## The share of S replaced by Te that gives TiSeS (single layer) a chosen lattice parameter a

The target is a lattice parameter a of 3.54 Å for TiSeS (single layer), within 0.01 Å. The setting to vary is share of S replaced by Te. Each run uses PET-OMat-S in UPET. The settings at which a calculation may be performed are restricted to 0, 33.3, 66.7 and 100 %.

The first run is at 33.3 %. It gives 3.52 Å. The value is too low. With one run, the direction is open. A second run at 0 % yields 3.47 Å. The last step went the wrong way. So the next run is on the other side, at 100 %. It gives 3.65 Å. The target lies between the results at 33.3 % and 100 %. So the next run is at 66.7 %, between them. It gives 3.58 Å. Result: no setting fits. The neighbours 33.3 % and 66.7 % straddle the target of 3.54 Å. Both miss it by more than the tolerance. The closer value is 3.52 Å, for 33.3 %. A straight line between the two results reaches the target at about 44 %.

The table shows each run in turn. The first row is the first run made.

```
share replaced (%)  a (Å)
33.3                 3.52
0                    3.47
100                  3.65
66.7                 3.58
```